For CdSe (wurtzite) I look for the biaxial strain in the (0001) plane at which the density comes to 5.77 g/cm³, within 0.01 g/cm³, using PBEsol calculations in GPAW 26.7.0. The runs I have available cover -1.5, -1, -0.5 and 0 % and nothing in between.

I begin at 0 %, which gives 5.67 g/cm³. The value so far is too low. Since stretching a crystal usually lowers its density, I move to -1 %, which gives 5.73 g/cm³. A linear estimate based on the last two runs points to about -1.67 %. At -1.5 %, the nearest available setting, the result is 5.77 g/cm³. The result lies within the tolerance of the target, so I am done after three runs.